Solution sheet: biaxial strain in the (0001) plane and the strain normal to the plane of MoP (WC type)

For MoP (WC type), the strain normal to the plane should be -1.16 %, within 0.10 %. Which biaxial strain in the (0001) plane gives this? optB88-vdW calculations in SIESTA are used to find out. Runs are possible only at -2.4, -1.2, +1.2 and +2.4 %.

First run: +2.4 %. Result: -1.44 %. The result is too low. Recall that a crystal that is stretched in a plane usually gets thinner across it. We therefore try +1.2 % and get -0.73 %. No available setting hits -1.16 %. It lies between the results for +1.2 % and +2.4 %, and both are outside the tolerance. The best is +2.4 %, with -1.44 %. A straight line between the two results gives about +1.9 %.